### Finding a crystal with a given density among crystals that contain tantalum

The task is to find, among 9 crystals that contain tantalum, one whose density equals 10.69 g/cm³ within 0.30 g/cm³. Calculations with rSCAN in VASP are done one candidate at a time. The table gives the mean atomic mass of each candidate. These values are known in advance.

| candidate | mean atomic mass (u) |
|---|---|
| Ba2TaAlO6 (P4/mmm) | 57.9 |
| ZrTaC2 (P4/mmm) | 74.0 |
| Ta2NbSi6 (C222) | 69.3 |
| TaPbNO2 (P4/mmm) | 86.8 |
| TaNbNi2 (P4/mmm) | 97.8 |
| Ta2W3N5 (P-6m2) | 98.3 |
| TiTa3P4 (Pm-3m) | 89.3 |
| TaRu (CsCl type) | 141.0 |
| TaNb2N3 (R32) | 68.1 |

Earlier results for crystals that contain tantalum show a pattern. Those with a higher mean atomic mass mostly have a higher density. This guides the choice of candidates.

1. The search starts with Ta2W3N5, which gives 15.73 g/cm³.
2. Too high. We move to a lower mean atomic mass and select Ba2TaAlO6, with 57.9 u. There the value is 7.42 g/cm³.
3. A linear estimate from the last two results points to a mean atomic mass near 73.8 u. The closest candidate left is ZrTaC2, with 74.0 u. Its value is 10.30 g/cm³.
4. This is too low. The next candidate should have a higher mean atomic mass. We take TaPbNO2, with a mean atomic mass of 86.8 u. It gives 10.81 g/cm³.

This crystal meets the requirement, and the search ends.